Choosing the share of Zr replaced by Hf that gives Zr2Ga (I4/mcm) a target lattice parameter c

Let us find the share of Zr replaced by Hf at which Zr2Ga (I4/mcm) reaches a lattice parameter c of 5.3958 Å, to within 0.0080 Å. We try settings one at a time, calculating each with Quantum ESPRESSO at the PBEsol level. For this exercise, a calculation can be done at 0, 25, 50, 75 and 100 %, but not in between or beyond these values.

We start at 100 %. The result is 5.2354 Å.
We began at one end of the range and got a value below the target. The search can only continue in one direction now. Trying 50 % gives 5.3139 Å.
We moved in the right direction, just not far enough. The next run, at 25 %, gives 5.3620 Å.
The last two runs define a straight line that meets the target at around 7 %. At 0 %, the closest setting, we get 5.3936 Å.
This meets the target of 5.3958 Å within the tolerance, which took four runs in all.